## Screening sheets that contain oxygen for a target effective hole mass

The question addressed here is which of 13 sheets that contain oxygen has an effective hole mass of 0.99 mₑ, within 0.20 mₑ. The effective hole mass is calculated with PBE+D3(BJ) in VASP, one candidate at a time. For each candidate, the band gap has been obtained in earlier calculations. These values are as follows.

| candidate | form | band gap (eV) |
|---|---|---|
| PbO | 2 layers | 2.40 |
| Bi2S2O | single layer | 0.96 |
| Sb2Te2O | 2 layers | 0.39 |
| LaIO | 2 layers | 3.28 |
| MgCdH4O4 | 2 layers | 2.46 |
| MgH2O2 | 2 layers | 3.36 |
| WMoO4 | 2 layers | 0.97 |
| Ti2CO2 | single layer | 1.11 |
| Tl2O | single layer | 0.95 |
| TeO2 | 2 layers | 2.32 |
| Si3As2O9 | single layer | 5.30 |
| Mg4H2O5 | single layer | 2.63 |
| PtO2 | single layer | 1.69 |

In earlier results for sheets that contain oxygen, the band gap and the effective hole mass mostly rise together: a larger band gap goes with a larger effective hole mass. This is used to select candidates. The first crystal calculated is Mg4H2O5, with the result 0.76 mₑ. With the value too low, LaIO is chosen next for its larger band gap of 3.28 eV. Its result is 0.58 mₑ. Against the rule of thumb, LaIO lies further from the target than the previous candidate. The band gap alone therefore does not determine the result, and the search proceeds. Since the value is too low, a candidate with a larger band gap follows, namely MgH2O2 with 3.36 eV. The calculation gives 1.03 mₑ. The search is complete, since this crystal meets the target, 0.99 mₑ.